For WMoTe4 (single layer), the biaxial strain in its plane is varied until the minimum direct gap reaches 1.32 eV within 0.02 eV. Each run is an HSE03 calculation in VASP 6.6.1. Before these calculations, the crystal structures had been relaxed with PBEsol. Results are available for -1.2, 0, +1.2 and +2.4 %, and nowhere in between.

The search opens with a run at -1.2 %, which gives 1.55 eV. With the first run at an extreme setting and a result above the target, there is no room to go further out. The search continues with +1.2 % and obtains 1.39 eV. Drawing a straight line through the last two results puts the target near +2.2 %. The closest setting on offer, +2.4 %, gives 1.27 eV. Although the target of 1.32 eV lies between the results for +1.2 % and +2.4 %, no available setting reaches it within the tolerance. These two settings are neighbours. The closest result belongs to +2.4 %, at 1.27 eV, and interpolating linearly gives about +1.9 % for the target.

The table below lists every run described above, in the order in which they were made.

| strain (%) | minimum direct gap (eV) |
|---|---|
| -1.2 | 1.55 |
| 1.2 | 1.39 |
| 2.4 | 1.27 |